Searching crystals that contain sodium for a chosen effective electron mass

The target is an effective electron mass of 0.38 mₑ, within 0.04 mₑ, and the candidates are 10 crystals that contain sodium. Calculations with PBEsol in VASP are run for one of them at a time.

For each candidate the band gap is known from earlier calculations, and the values are as follows.

```
candidate     structure  band gap (eV)
Na2BiSbO4            C2           0.98
NaLaZr2O6          Imm2           3.77
NaTlI2           P4/mmm           1.82
K3NaTe2O6           P-3           3.46
Na2MgSnSe3S          Cm           0.95
NaGaSnS4            I-4           2.42
Na10In2Se3S5         P1           1.76
NaAuO              Cmme           1.61
NaCSN              Pbcm           4.13
NaBO2             I-42d           6.12
```

In earlier results for crystals that contain sodium, the band gap and the effective electron mass mostly rise together: a larger band gap tends to come with a larger effective electron mass. This informs which candidate we take. We start with NaLaZr2O6, which gives 1.09 mₑ. The result exceeds the target. Next comes Na2MgSnSe3S, with a smaller band gap of 0.95 eV, and it gives 0.24 mₑ. If we draw a straight line through the last two results, the target falls at a band gap of roughly 1.41 eV. The closest candidate left is NaAuO, at 1.61 eV, which yields 0.89 mₑ. A straight line through the last two results puts the target at a band gap of about 1.09 eV. Of the remaining candidates, Na2BiSbO4 comes nearest (0.98 eV), and it gives 0.38 mₑ. This crystal satisfies the requirement, and we can stop after four runs.